The question considered here is which of 10 crystals that contain cadmium has a transverse speed of sound of 4.3 km/s, within 0.1 km/s. The transverse speed of sound is calculated for one candidate at a time with PET-OMAD-S in UPET 0.3.1. The volume per atom of each candidate, known from earlier calculations, is listed in the table below.

```
candidate	volume per atom (Å³)
Cd6Sn2TeSe7 (Pm)	23.87
MgIn4CdTe8 (F-43m)	32.47
Cd8Te3SeS4 (P3m1)	28.51
V2ZnCdO7 (C2)	12.91
Cd6TeSe5 (R3)	29.09
Mg3CdO4 (Pm-3m)	10.62
BeCd3Se2S2 (P3m1)	23.56
CdS (P6_3mc)	24.75
Cd2TeS (P3m1)	29.26
CdBi2S4 (I-42d)	25.74
```

The choice follows a trend seen in earlier results for crystals that contain cadmium, in which a larger volume per atom mostly goes with a lower transverse speed of sound.

The first calculation concerns CdBi2S4, and the result is 1.8 km/s. As the result falls short of the target, the next candidate should have a smaller volume per atom. V2ZnCdO7, with 12.91 Å³, gives 2.3 km/s. This is too low, so a crystal with a smaller volume per atom is taken next: Mg3CdO4, whose volume per atom is 10.62 Å³. It gives 4.3 km/s. Since this result is within the tolerance, the crystal in question is the one looked for.